At which share of Sr replaced by Ba does the Poisson's ratio of SrO (rock salt) reach 0.282, within 0.003? This is answered with PBEsol calculations in VASP. The available settings are limited to 0, 25, 50, 75 and 100 %.

The first run, at 25 %, gives 0.255. The value is too low, and one run does not show the direction. A second run at 0 % gives 0.237.

The last change took the value away from the target. At 50 %, on the other side, the result is 0.269. The last two runs, joined by a straight line, put the target near 70 %. The run at 75 %, the closest setting available, gives 0.282. The result lies within tolerance. Total: four runs.